# Which of the crystals of space group I4_1md has the wanted formation energy?

We search 12 crystals of space group I4_1md for a formation energy of −0.7527 eV/atom, within 0.0800 eV/atom, using LDA calculations in VASP, one candidate after another.

The mean atomic mass of each candidate is already known and is listed below:

```
candidate  mean atomic mass (u)
TiNbCN                       42
TiMoSi                       57
NdAlGe                       81
ZrSiO4                       31
IrRuO4                       60
NbN                          53
NbAs                         84
W2Si3Ge                      87
MnCr2O4                      32
WAs                         129
ZrNbCN                       53
LaAlGe                       80
```

In earlier results for crystals of space group I4_1md, crystals with a higher mean atomic mass mostly show a higher formation energy. That is the rule used here to select candidates.

1. We start with NdAlGe. Its formation energy comes out as −0.6143 eV/atom.
2. With the value above the target, LaAlGe is chosen for its lower mean atomic mass of 80 u. It yields −0.7513 eV/atom.

That is within the tolerance, so this crystal is the answer, found after two runs.